### Lattice parameter b of H6C14SN2OF2 (P-1) as a function of pressure

For H6C14SN2OF2 (P-1), the lattice parameter b depends on the pressure. This search finds the pressure that gives a lattice parameter b of 7.74 Å, within 0.02 Å. The calculations are done with r2SCAN+D4 in the unnamed code. Calculations are restricted to the settings 0, 1, 2, 3 and 4 GPa.

Run one uses 0 GPa. It yields 7.90 Å.

The current value is too high. It is known that pressure usually shortens the lattice parameters. The search therefore moves to 2 GPa, which gives 7.63 Å.

A linear estimate from the last two runs puts the target near 1.2 GPa. The closest setting that can be used is 1 GPa. It gives 7.74 Å.

The result matches the target of 7.74 Å within the tolerance. No further runs are needed.